## Dependence of the lattice parameter a of Mg2CdGe3O6 (Cm) on the pressure

Calculations with PBEsol, performed in GPAW 26.7.0, are used to find the pressure at which Mg2CdGe3O6 (Cm) has a lattice parameter a of 13.0275 Å, allowing a deviation of 0.0200 Å. Calculations are available only at the settings 0, 3, 6 and 9 GPa.

The initial run is made at 0 GPa and gives 13.4163 Å. At this stage the value was too high. It is known that pressure usually shortens the lattice parameters. The search therefore turned to 3 GPa, and the result was 13.2687 Å. A straight line through the last two runs reaches the target at about 7.9 GPa. The nearest available setting is 9 GPa, which gives 13.0143 Å. With 13.0143 Å at 9 GPa, the target of 13.0275 Å is reached, and the search is complete after three runs.